In this example we search 8 crystals of space group P4mm that contain aluminium for a Debye temperature of 538 K, allowing 9 K, and we calculate the Debye temperature of one candidate at a time with PET-MAD-S 1.6 in UPET. As a guide, the following table gives the known mean atomic mass of each candidate.

```
candidate   mean atomic mass (u)
TiTaAlRu                    89.2
ScAl2GaN4                   28.1
TiTaAlRh                    89.7
NbAlPtRu                   104.0
TiAlRhRu                    69.7
Ti3Nb2Al11                  39.1
Ca4AlBi                     66.0
TiAlIrRu                    92.0
```

Our choice is guided by earlier results for crystals of space group P4mm that contain aluminium, in which a higher mean atomic mass mostly went along with a lower Debye temperature.

We start with TiTaAlRh, whose Debye temperature comes out as 333 K. Since the value is too low, the search turns to a lower mean atomic mass, choosing Ca4AlBi (66.0 u). It gives 232 K. The rule of thumb fails for Ca4AlBi, whose result lies further from the target, and this reminds us that the mean atomic mass is not the only influence. We carry on with the search. As the last result is too low, we pick ScAl2GaN4, whose mean atomic mass of 28.1 u is lower, and find 916 K. This is too high, so a crystal with a higher mean atomic mass is chosen next: Ti3Nb2Al11, with a mean atomic mass of 39.1 u. It gives 537 K. The result lies close enough to the target of 538 K, and this crystal is therefore the one sought.